The question is which biaxial strain in the (001) plane brings the density of Ge5Pb (P2_1) to 6.912 g/cm³, within 0.020 g/cm³. Calculations with PBEsol in Quantum ESPRESSO answer it. Runs are possible only at -2, -1, 0, +1 and +2 %.

At 0 %, the first result is 6.975 g/cm³. The value so far is too high. It is known that stretching a crystal usually lowers its density. This points to +2 %. The run there gave 6.834 g/cm³. A straight line through the last two runs reaches the target near +0.9 %. The nearest available setting is +1 %. It gives 6.904 g/cm³. This is close enough to 6.912 g/cm³. The search is complete.